**A search of crystals of space group P4/mmm that contain ruthenium for a specified maximum zone-centre phonon frequency without LO shift**

Among 10 crystals of space group P4/mmm that contain ruthenium, one is sought whose maximum zone-centre phonon frequency without LO shift equals 208 cm⁻¹ within 20 cm⁻¹. The candidates are calculated one after the other with MACE-MPA-0 in MACE 0.3.16. Earlier calculations give the following values of mean nearest-neighbour distance for the candidates.

| candidate | mean nearest-neighbour distance (Å) |
|---|---|
| CoRuSi2 | 2.45 |
| TaNbRu2 | 2.73 |
| NbCo2Ru | 2.64 |
| Sr2TaRuO6 | 2.14 |
| AlCu2Ru | 2.57 |
| Ca2RuPbO6 | 2.16 |
| HfRu2PbO6 | 2.11 |
| TiRu2Ge | 2.63 |
| La2Al8Ru | 2.86 |
| RbLaRu2O6 | 2.15 |

The choice is guided by earlier results for crystals of space group P4/mmm that contain ruthenium: where the mean nearest-neighbour distance is larger, the maximum zone-centre phonon frequency without LO shift mostly takes a smaller value.

For Sr2TaRuO6, the first candidate, the calculation gives 657 cm⁻¹. The value is too high. Taking NbCo2Ru next, whose mean nearest-neighbour distance is 2.64 Å and thus larger, gives 206 cm⁻¹. At 206 cm⁻¹, the result for NbCo2Ru meets the target of 208 cm⁻¹, and the search is complete after two runs.